# The biaxial strain in the (110) plane required for a chosen density in Mn4N (Pm-3m)

The density of Mn4N (Pm-3m) depends on the biaxial strain in the (110) plane. We seek the setting that gives 7.269 g/cm³, within 0.020 g/cm³, using calculations with SevenNet-l3i5 in SevenNet. Runs may be carried out at -1.5, 0, +1.5 and +3 %, and at no other settings.

At 0 %, the initial run gives 7.400 g/cm³. We know from physics that stretching a crystal usually lowers its density. With the present value too high, the appropriate next setting is +1.5 %, and the calculation there gives 7.277 g/cm³. The result is within the tolerance, so the target of 7.269 g/cm³ is met and no further runs are needed.